# Searching crystals of space group Fm-3m for a chosen volume per atom

This example shows how to search 11 crystals of space group Fm-3m for a volume per atom of 10.89 Å³, to within 1.00 Å³, by calculating the volume per atom of one candidate at a time with r2SCAN in VASP 6.6.1.

Before we start, here is the mean atomic mass of each candidate, which is known in advance.

| candidate | mean atomic mass (u) |
|---|---|
| K3Ba | 63.7 |
| InP3 | 51.9 |
| KY3F10 | 35.4 |
| Ti3Si | 42.9 |
| AlNi3 | 50.8 |
| SnTe3 | 125.4 |
| Ni3Si | 51.0 |
| Cs2AgBiBr6 | 106.2 |
| Na2WBiO6 | 53.5 |
| LuH3 | 44.5 |
| Ti3Al | 42.6 |

For crystals of space group Fm-3m, earlier results suggest that the volume per atom is mostly larger where the mean atomic mass is higher. This is our guide in choosing the next candidate. The first candidate is LuH3. Its volume per atom comes out as 7.78 Å³. We are below the target, so we go to Ni3Si, whose mean atomic mass is higher at 51.0 u. This gives 10.48 Å³. This is close enough, so this crystal is our answer after two runs.